### Finding the biaxial strain in the (0001) plane that gives WMoSeS3 (P3m1) the density we want

Our task is to find the biaxial strain in the (0001) plane at which WMoSeS3 (P3m1) has a density of 7.173 g/cm³, within 0.020 g/cm³. We shall do this by running PBE+D3(BJ) calculations in VASP 6.6.1. You cannot pick any setting you like, though. A run can be carried out at -1.6, -0.8, 0, +0.8 and +1.6 % only.

At 0 %, the first run comes out at 7.030 g/cm³. With the value currently too low, we can use the fact that stretching a crystal usually lowers its density. This points us to −1.6 %, which gives 7.220 g/cm³. Because the target sits between the results at −1.6 % and 0 %, we run at −0.8 % next. The result is 7.124 g/cm³. The settings −1.6 % and −0.8 % are neighbours, and the target of 7.173 g/cm³ lies between their results, but neither result is within the tolerance. The closest is −1.6 %, with 7.220 g/cm³. A straight line between the two results would reach the target at about −1.21 %.

The table below lists every run described above, in the order in which they were carried out.

```
strain (%)  density (g/cm³)
0                     7.030
−1.6                  7.220
−0.8                  7.124
```